Search for a target formation energy among crystals that contain caesium

We looked for a formation energy of −0.88 eV/atom, within 0.05 eV/atom, among 9 crystals that contain caesium. One candidate at a time was calculated with PBE+D3(BJ) in SIESTA 5.4.2.

The candidates and their known mean atomic mass are listed below.

\begin{tabular}{lrr}
\hline
candidate & structure & mean atomic mass (u) \\
\hline
CsGeBr2Cl & Cm & 80.2 \\
Cs2CdCl2F2 & I4/mmm & 69.6 \\
CsRbAs2O4 & Pmc2\_1 & 54.0 \\
Cs2AgBiBr6 & Fm-3m & 106.2 \\
CsHgSb & P6\_3/mmc & 151.8 \\
Cs2AgBiI4Br2 & I4/mmm & 125.0 \\
Cs3RbAs4O8 & Pm & 57.0 \\
CsRb3As4O8 & Pm & 51.1 \\
Cs2CdCl3F & I4mm & 71.9 \\
\hline
\end{tabular}

Among crystals that contain caesium, a higher mean atomic mass mostly goes with a higher formation energy, according to earlier results. We use this to guide the search. For the first candidate, Cs2CdCl3F, the formation energy came out as −2.11 eV/atom. The last result fell short of the target. We therefore moved to a higher mean atomic mass and calculated CsHgSb (151.8 u), obtaining −0.44 eV/atom. A straight line through the last two results puts the target at a mean atomic mass of about 130.7 u. Of the remaining candidates, Cs2AgBiI4Br2 comes nearest, at 125.0 u, and it gave −1.31 eV/atom. The search ended without a match. Given the results so far and the rule that guided the search, the wanted crystal should have a mean atomic mass between 125.0 u and 151.8 u. None of the untried candidates falls within this interval. The closest result was that of Cs2AgBiI4Br2, at −1.31 eV/atom.